Question: at which pressure does the volume per atom of ZnAu (CsCl type) reach 14.80 Å³, within 0.06 Å³? We answer this with PBEsol calculations in Quantum ESPRESSO. Runs are only possible at 0, 5, 10 and 15 GPa.

At 0 GPa, the first calculation gives 15.25 Å³. The search stands at a value that is too high. It is known that pressure lowers the volume per atom. Following that, the next setting is 5 GPa. It gives 14.77 Å³. The result falls within the tolerance. The search is done, with two runs in total.